The question is which of 8 crystals that contain lithium has a band gap of 1.078 eV, within 0.200 eV. I calculate the band gap with HLE16 in VASP, one candidate at a time. The crystal structures were relaxed beforehand with HSE06. The mean atomic mass of each candidate is known in advance, as listed here.

```
candidate	structure	mean atomic mass (u)
Na5LiSb2	P4/mmm	45.7
Li6PIO5	F-43m	21.5
Li6PClO5	F-43m	14.5
Na2LiSb	Heusler	43.7
Li2LaAlO4	C2/m	30.5
Li6PBrO5	F-43m	17.9
NaLi2Sb	Heusler	39.7
Li3Sb	Fm-3m	35.6
```

Earlier results for crystals that contain lithium show that those with a higher mean atomic mass mostly have a smaller band gap. This relation guides the choice among the candidates. The first calculation, for Li6PBrO5, gives a band gap of 6.808 eV. Above the target, so next comes Na2LiSb, whose mean atomic mass is higher at 43.7 u. It gives 0.944 eV. That is within tolerance of the target, so this is the crystal the search was for.